Calculations with r2SCAN+rVV10, performed in VASP 6.6.1, are used to find the biaxial strain in the (010) plane at which WMo3S8 (Pmm2) has a band gap of 0.46 eV, allowing a deviation of 0.03 eV. Calculations are available only at the settings 0, +1, +2 and +3 %.

The first run, at 0 %, gives 1.00 eV. First run: extreme setting, value too high. Only the settings on one side remain, so +1 % comes next. Result: 0.83 eV. A linear estimate from the last two results places the target near +3.2 %. The closest setting that can be used is +3 %, and it yields 0.46 eV. This is close enough to the target of 0.46 eV, and the search stops.

The complete sequence of runs is shown in the table that follows, from first to last.

| strain (%) | band gap (eV) |
|---|---|
| 0 | 1.00 |
| 1 | 0.83 |
| 3 | 0.46 |